Among 10 crystals that contain magnesium, the workflow seeks one with an effective electron mass within 0.008 mₑ of 0.306 mₑ, calculating the effective electron mass with r2SCAN in VASP for one candidate at a time. Earlier calculations give the band gap of each candidate:

| candidate | structure | band gap (eV) |
|---|---|---|
| MgCd2S3 | Imm2 | 2.239 |
| MgSnO3 | Pnma | 2.997 |
| Sr2MgSn2O7 | P-42_1m | 2.892 |
| MgCd2SeS2 | Imm2 | 2.065 |
| Mg3HgSe2S2 | Cm | 1.752 |
| MgZn4O5 | P6_3mc | 1.551 |
| MgAl2O4 | spinel | 6.226 |
| MgZnGeO4 | Cm | 2.037 |
| Mg4CdS5 | R3m | 2.841 |
| Mg3CdTe2S2 | Cmm2 | 1.824 |

Within crystals that contain magnesium, candidates with a larger band gap have mostly shown a larger effective electron mass in earlier results, which directs the selection. Run 1: Mg4CdS5, giving 0.280 mₑ. The result lies below the target, so the search moves to a larger band gap. MgSnO3, at 2.997 eV, gives 0.311 mₑ. This crystal is the match, found after two runs.